**Matching a desired maximum zone-centre phonon frequency without LO shift within crystals of three elements**

Which of 8 crystals of three elements has a maximum zone-centre phonon frequency without LO shift of 563.7 cm⁻¹, within 10.0 cm⁻¹? Candidates are calculated one at a time with PBEsol in GPAW 26.7.0.

For each candidate, the volume per atom has been calculated before. These values are summarised in the table that follows.

| candidate | volume per atom (Å³) |
|---|---|
| BaIF (half-Heusler) | 35.317 |
| SrZrO3 (cubic perovskite) | 14.030 |
| Hg4Se3S (P-43m) | 28.168 |
| NaHO (P2_1/m) | 10.409 |
| InSbS2 (P-6m2) | 25.021 |
| LiGa2Ag (Heusler) | 15.781 |
| Al4Sb3As (P-43m) | 27.476 |
| TaCo2Rh (P4/mmm) | 12.587 |

We rely on a trend found in earlier results for crystals of three elements. A larger volume per atom there mostly comes with a lower maximum zone-centre phonon frequency without LO shift. This trend informs which candidate to try.

Starting with InSbS2, the result is 282.2 cm⁻¹. This result is too low, so the next candidate should have a smaller volume per atom. It is LiGa2Ag, with a volume per atom of 15.781 Å³, and gives 306.1 cm⁻¹. Too low a result calls for a smaller volume per atom. The candidate SrZrO3, at 14.030 Å³, gives 558.8 cm⁻¹. The result agrees with the target of 563.7 cm⁻¹ within the tolerance. This crystal is the one looked for.